# A target volume per atom among crystals of space group C222

Among 8 crystals of space group C222, I searched for one whose volume per atom is 24.47 Å³ to within 0.50 Å³. Each candidate was calculated separately with PBEsol in VASP.

Below, each candidate is shown with its mean atomic mass, known in advance.

| candidate | mean atomic mass (u) |
|---|---|
| Si4GeSnO12 | 27.5 |
| Zr2TaGe6 | 88.8 |
| Ga8AgAu | 86.3 |
| In8CdPd | 113.7 |
| Al3P2N | 26.2 |
| ZrHfW2O8 | 63.8 |
| MgCdHgTe3 | 120.0 |
| ZrHfSi2O8 | 37.8 |

Earlier results for crystals of space group C222 link the two properties: a higher mean atomic mass mostly means a larger volume per atom. I pick the candidate accordingly.

1. Starting candidate: Zr2TaGe6, result 16.96 Å³.
2. The result is below the target. Next came MgCdHgTe3, with a higher mean atomic mass of 120.0 u, which gave 34.05 Å³.
3. The two latest results, joined by a straight line, point to a mean atomic mass of roughly 102.5 u. I chose In8CdPd, whose mean atomic mass of 113.7 u is closest, and got 24.53 Å³.

This crystal is the one I was looking for.